Target: ionisation energy of BeSe (zinc blende) equal to 6.320 eV ± 0.020 eV, varying the thickness of a film with (110) faces. Method: rSCAN, run in VASP. All calculations use structures previously relaxed with r2SCAN. Only the settings 3.7, 9.2, 14.6 and 20.1 Å can be computed.

Starting at 14.6 Å, the result is 6.263 eV. The value is below the target. To find which way the setting must move, a second run is made at 3.7 Å, which gives 6.678 eV. Since the target is bracketed by the runs at 3.7 Å and 14.6 Å, an intermediate setting, 9.2 Å, is tried next. It gives 6.313 eV. The tolerance is met, and no further runs are needed. The search took three runs.